The task is to find, among 8 crystals that contain calcium, one with a bulk modulus of 61 GPa ± 2 GPa. Candidates are calculated one after another with r2SCAN+D3(BJ) in the unnamed code. Before the search starts, the volume per atom of the candidates is already available from earlier calculations. The values are collected here.

| candidate | volume per atom (Å³) |
|---|---|
| SrCaSbI (P4/mmm) | 35.4 |
| CaMgH4O4 (C2/m) | 9.2 |
| ThCaBr6 (Pmma) | 29.2 |
| SrCa2F6 (I4/mmm) | 14.2 |
| Ca6GaN5 (P6_3/mcm) | 17.0 |
| Ca3Ag3Bi2P (P-6) | 23.5 |
| CaHfBr6 (Pmma) | 27.2 |
| ThCa2HfBr12 (Pmm2) | 28.4 |

Among crystals that contain calcium, a larger volume per atom has mostly gone together with a lower bulk modulus in earlier results. The search uses this as a guide.

The first candidate is ThCaBr6, with a bulk modulus of 25 GPa. The value is too low, so the search turns to a smaller volume per atom: Ca6GaN5, at 17.0 Å³, gives 81 GPa. From the last two points, a straight line suggests a volume per atom of about 21.4 Å³. Among those left, Ca3Ag3Bi2P is closest at 23.5 Å³. Its result is 60 GPa. The deviation is within the tolerance. The crystal sought has therefore been found after three runs.